### Locating a target minimum direct gap for ZnAlInO4 (Imma) by varying the strain along [010] under uniaxial stress

For ZnAlInO4 (Imma), the aim is a minimum direct gap of 3.751 eV, within 0.010 eV, and the quantity to be varied is the strain along [010] under uniaxial stress. The calculations were carried out at the HSE03 level in VASP. The geometries used here are those obtained from an earlier relaxation with r2SCAN. Calculations are, however, available only at -4.5, -3, -1.5 and 0 %, so the answer must be drawn from these settings alone.

A first calculation at 0 % produces 3.607 eV.

-1.5 % is taken next, because the first run, made at the outermost setting, returned a value that was too low and so left only one direction open. The value at -1.5 % is 3.688 eV.

On a linear estimate, the target should be met at approximately -2.7 %. The closest setting on offer is -3 %, and there the result is 3.756 eV.

The target of 3.751 eV is thereby met to within the tolerance, and the search stops here.

The calculations just described are summarised, run by run and in the order performed, in the following table.

```
strain (%),minimum direct gap (eV)
0,3.607
-1.5,3.688
-3,3.756
```